At which biaxial strain in the (0001) plane does the mean nearest-neighbour distance of Pt2TeSe3 (P-3m1) come to 2.584 Å, within 0.002 Å? This is determined by calculations with r2SCAN+D3(BJ) in VASP. The search is confined to -2, -1, 0, +1 and +2 %, since runs are possible at these settings only.

The first run, at 0 %, gives 2.564 Å. The result so far is too low, and stretching a crystal usually moves its atoms apart. On that basis the search continues with +1 %, which returns 2.574 Å.

Fitting a straight line to the last two results puts the target near +2.0 %. A run at +2 %, the nearest available setting, yields 2.583 Å. That meets the target of 2.584 Å within the set tolerance, so no further runs are needed.

The table below lists all runs described above, in the order in which they were made.

| strain (%) | mean nearest-neighbour distance (Å) |
|---|---|
| 0 | 2.564 |
| 1 | 2.574 |
| 2 | 2.583 |